Tuning the Drude plasma energy of Li (bcc) by pressure

Which pressure gives Li (bcc) a Drude plasma energy of 6.92 eV, within 0.03 eV? Runs with r2SCAN+D4 in VASP 6.6.1 settle it. The search is limited to 0, 1, 2 and 4 GPa, as runs at other settings are not possible.

A run at 2 GPa yields 7.28 eV.

That is too high, and one run does not show which way to go. A second run at 0 GPa gives 6.91 eV.

This meets the target of 6.92 eV within the tolerance, and the search ends after two runs.

Interpolation puts the exact value of 6.92 eV at about 0.05 GPa.